Tuning the maximum zone-centre phonon frequency without LO shift of NiPt2Ru (P4/mmm) by strain along [110] under uniaxial stress

Aim: to find the strain along [110] under uniaxial stress at which the maximum zone-centre phonon frequency without LO shift of NiPt2Ru (P4/mmm) reaches 228.69 cm⁻¹, within 0.80 cm⁻¹. Method: PBEsol calculations in Quantum ESPRESSO. No setting other than -3.6, -2.4, -1.2 and 0 % can be used in the runs.

At 0 % the first result is 223.19 cm⁻¹.

Since the result at the extreme setting was already too low, the search continues on the one remaining side with −2.4 %, which gives 228.37 cm⁻¹.

The result agrees with the target of 228.69 cm⁻¹ to within the tolerance, so the search is complete after two runs.